Among 15 films with (110) faces, we look for one with an electron affinity of 2.971 eV, to within 0.100 eV. Each candidate is calculated in turn with PBEsol, using VASP. The following table lists the band gap for each candidate, taken from earlier calculations.

```
candidate       crystal structure                    film  band gap (eV)
RbK2Cl3(110)               I4/mmm                   9.5 Å          4.897
Pb3SeS2(110)               I4/mmm                   6.0 Å          1.348
ScAlGaN3(110)                I4mm                   6.5 Å          1.487
MgWO4(110)               I4_1/amd                   7.1 Å          3.814
InAs(110)             zinc blende                  10.9 Å          0.629
TaGaO4(110)              I4_1/amd                   6.8 Å          3.110
SnSe(110)                       –  8 Å, Se at the surface          0.609
Na2Te(110)           antifluorite                  10.2 Å          2.117
ZnO(110)              zinc blende                   9.7 Å          1.117
PbCl2(110)               fluorite                  12.2 Å          3.185
Pb5Te2Se3(110)               C2/m                   8.3 Å          0.892
HfSnS4(110)                  Imma                  10.3 Å          1.137
LiZnP(110)                      –  8 Å, Li at the surface          1.280
ZrHfO4(110)                I4_1/a                   3.6 Å          3.645
Al2SbAs(110)                    –  8 Å, Sb at the surface          0.405
```

For films with (110) faces, earlier results suggest that where the band gap is larger, the electron affinity is mostly smaller. That points us toward the next candidate.

The first candidate is Na2Te(110), and its electron affinity comes out as 2.579 eV.

Since the value is too low, we pick a candidate with a smaller band gap. That is ScAlGaN3(110), at 1.487 eV, which yields 2.704 eV.

We are below the target, so we move to a smaller band gap and take HfSnS4(110) (1.137 eV). The result is 5.090 eV.

From a linear estimate based on the last two results, the target lies at a band gap of about 1.448 eV. The nearest remaining candidate, Pb3SeS2(110) with 1.348 eV, gives 3.008 eV.

So this is the crystal in question, and no further candidates need to be checked.